Goal: find the biaxial strain in the (110) plane at which the maximum zone-centre phonon frequency without LO shift of InAgS2 (I-42d) reaches 316 cm⁻¹, within 1 cm⁻¹. Calculated with PBEsol in the unnamed code. We can compute at -3, -2, -1 and 0 % and at no other settings.

Initial setting 0 %. Got 312 cm⁻¹.

The value from the first run was too low. That run was already at an end of the available settings. So the search moves to the one side left. Next is −1 %, with 316 cm⁻¹.

This meets the target of 316 cm⁻¹. Done after two runs.